At what pressure does Na3BiSe3 (P2_13) have a volume per atom of 25.4 Å³, within 0.1 Å³? This is determined by calculation, using PBE in GPAW 26.7.0. The settings that can be calculated are 0, 0.5, 1 and 2 GPa. Values in between cannot be run.

The first run, at 0 GPa, gives 26.4 Å³. It is known that pressure lowers the volume per atom. As the present value is too high, the next run uses 0.5 GPa, which returns 25.7 Å³. The step helped but did not go far enough. The next run, at 1 GPa, gives 25.2 Å³. Neither 0.5 GPa nor 1 GPa gives a result within tolerance, although the target of 25.4 Å³ lies between them and no setting sits between the two. The closer of the pair is 1 GPa, with 25.2 Å³. Interpolating linearly gives an estimate of about 0.80 GPa.

For reference, all runs are tabulated below in chronological order.

```
pressure (GPa)	volume per atom (Å³)
0	26.4
0.5	25.7
1	25.2
```